This search looked for the strain along [001] under uniaxial stress at which Ba2ZrPbO6 (P4/mmm) had a band gap of 0.678 eV, within 0.020 eV. All runs used PBEsol in the unnamed code. Runs were limited to -1, 0, +1 and +2 %, and the answer was sought among these settings only.

We started at +1 %, which gave 0.476 eV.

This came out too low, but one run alone did not show the direction, so a second run followed at +2 %, giving 0.368 eV.

From the last two runs, a linear estimate placed the target near -0.9 %. We used the closest available setting, -1 %, and obtained 0.683 eV.

The value fell within the tolerance around the target of 0.678 eV, which ended the search.